### How the biaxial strain in the (001) plane was adjusted to set the density of HfSiS (P4/nmm)

The task was to find the biaxial strain in the (001) plane that brought the density of HfSiS (P4/nmm) to 7.859 g/cm³, within 0.020 g/cm³. Each run was a MACE-MPA-0 calculation done in MACE 0.3.16. We could only run calculations at -1, 0, +1 and +2 %, so we limited the search to these settings.

We started at -1 % and got 8.091 g/cm³.

We were too high at this stage. Since stretching a crystal usually lowers its density, we moved to +1 %, on the side that should correct this. That run gave 7.873 g/cm³. This met the target of 7.859 g/cm³ within the tolerance, so we stopped.